Adjusting strain along [010] under uniaxial stress to reach a target band gap in ScAlO3 (C2/m)

Target for this search: a band gap of 3.89 eV for ScAlO3 (C2/m), within 0.01 eV, set by choosing the strain along [010] under uniaxial stress. The runs are done with RPBE in SIESTA. As input, the calculations used structures previously relaxed with PBE. Runs are possible only at the following settings: -3, -2, -1 and 0 %.

The first run, at -1 %, gives 3.96 eV. That is too high, and one run does not show which way to go, so a second run follows at -2 %. It gives 3.90 eV. This lies within the tolerance, so the search ends here.